### Setting the mean nearest-neighbour distance of V3B2 (P4/mbm) by means of biaxial strain in the (001) plane

Runs with r2SCAN in VASP are used to find the biaxial strain in the (001) plane at which V3B2 (P4/mbm) reaches a mean nearest-neighbour distance of 2.0834 Å. A deviation of up to 0.0020 Å is accepted. Calculations are available only at -1.6, -0.8, 0, +0.8 and +1.6 %.

Run 1 is at +1.6 % and gives 2.1046 Å. A result that is too high calls for a change of setting. The change is chosen because stretching a crystal usually moves its atoms apart. 0 % is taken next. It yields 2.0829 Å. At 0 % the value of 2.0829 Å lies close enough to 2.0834 Å. The search stops after two runs.